### CsPbBr2Cl (P4/mmm): finding the strain along [100] under uniaxial stress that gives a wanted mean nearest-neighbour distance

The question is which strain along [100] under uniaxial stress gives CsPbBr2Cl (P4/mmm) a mean nearest-neighbour distance of 3.1615 Å, within 0.0030 Å. It was answered by calculations with PBE in Quantum ESPRESSO 7.5. Calculations are available only at the following settings: -4.5, -3, -1.5 and 0 %.

At -4.5 %, the starting point, the result is 3.1224 Å. The value so far is too low. Since stretching a crystal usually moves its atoms apart, the next setting to try is -3 %, which gives 3.1425 Å. From the last two runs, a linear estimate places the target at about -1.6 %. At -1.5 %, the closest available setting, the result is 3.1627 Å. With 3.1627 Å at -1.5 %, the target of 3.1615 Å is met. In total the search used three runs.